## Pressure as a control on the lattice parameter a of TiSe2 (CdI2 type)

Calculations with PBE+D3(BJ) in VASP are used to determine the pressure at which TiSe2 (CdI2 type) has a lattice parameter a of 3.4058 Å, to within 0.0040 Å. No settings other than 0, 1.5, 3 and 4.5 GPa were considered in the runs.

A first calculation at 3 GPa gives a value of 3.4295 Å. The current value is too high, and the physics offers a clear guide here: pressure usually shortens the lattice parameters. Following this, the search turns to 4.5 GPa, where the value is 3.4068 Å. With the result now inside the tolerance, the search ends. It required two runs in all.